**Finding the strain along [11-20] under uniaxial stress that gives Cs2GeSnI6 (R3m) the wanted volume per atom**

For Cs2GeSnI6 (R3m), the aim was to find the strain along [11-20] under uniaxial stress at which the volume per atom reaches 43.22 Å³, to within 0.03 Å³. The calculations were made with PBEsol in VASP. Please keep in mind that the runs are restricted to -2, -1, 0, +1 and +2 %.

The starting point was 0 %, where the result was 42.91 Å³. With the result too low, I relied on the fact that stretching a crystal usually gives it more volume. That points towards +2 %, which gave 43.20 Å³. With this result the target is met within the tolerance, after two runs.